**A screen of films with (110) faces that contain gold for a desired surface energy**

This section seeks, among 12 films with (110) faces that contain gold, a crystal whose surface energy equals 0.765 J/m² to within 0.030 J/m², with each candidate calculated in turn using SevenNet-0 as implemented in SevenNet. Earlier calculations have already provided the mean nearest-neighbour distance for every candidate, and these values are collected below.

| candidate | crystal structure | film | mean nearest-neighbour distance (Å) |
|---|---|---|---|
| MnAu4(110) | I4/m | 13.7 Å | 2.736 |
| CoAuSb4(110) | P2/m | 12.7 Å | 2.530 |
| Ni2AuSn(110) | Heusler | 6.5 Å | 2.607 |
| TiAu4(110) | I4/m | 9.1 Å | 2.746 |
| In2CuAu3(110) | P4mm | 10.0 Å | 2.798 |
| CoCuAuPt(110) | Pmm2 | 6.7 Å | 2.593 |
| AuSn4(110) | Ccce | 5.7 Å | 2.810 |
| TiAg2Au(110) | P4/mmm | 4.8 Å | 2.766 |
| In4Au(110) | Ccce | 8.6 Å | 2.801 |
| Li2GaAu(110) | F-43m | 10.9 Å | 2.640 |
| CoAuSi2(110) | Pmc2_1 | 9.0 Å | 2.316 |
| Nb2Au3(110) | I4/mmm | 4.1 Å | 2.764 |

The choice of candidates is guided by earlier results for films with (110) faces that contain gold, in which the surface energy is mostly lower where the mean nearest-neighbour distance is larger.

Starting with TiAu4(110), the calculation gives a surface energy of 0.657 J/m². The result lies below the target, so the next candidate should have a smaller mean nearest-neighbour distance. This is MnAu4(110), whose mean nearest-neighbour distance is 2.736 Å, and it yields 0.774 J/m². This is accordingly the crystal that the search set out to find.